### Finding the pressure that gives GaBSbN (R3m) a desired change in volume per atom

Using SIESTA 5.4.2 with PBE, we looked for the pressure at which GaBSbN (R3m) attains a change in volume per atom of -5.5 %, accepting results within 0.3 %. Runs are available at 3, 6, 9 and 12 GPa and at no other settings.

The first run, at 9 GPa, gives -7.6 %. The value lies below the target. With only one point we cannot tell the direction, so we tried 6 GPa next and obtained -5.4 %. This is within the tolerance of the target value, so the search ends here after two runs.